Using the chgnet package with CHGNet 0.3.0+D3(BJ), we search for the strain along [100] under uniaxial stress at which the density of BaH2 (Pnma) equals 4.378 g/cm³ within 0.007 g/cm³. The set of available settings is limited to -2.4, -1.2, 0, +1.2 and +2.4 %.

We start at +1.2 %, which gives 4.314 g/cm³. At this stage the value is too low. We know that stretching a crystal usually lowers its density, so we move to −1.2 % and obtain 4.346 g/cm³. From a straight line through the two most recent points, the target lies near −3.6 %. At −2.4 %, the nearest available setting, the result is 4.374 g/cm³. The run at −2.4 % gives 4.374 g/cm³, close enough to 4.378 g/cm³. The search is complete after three runs.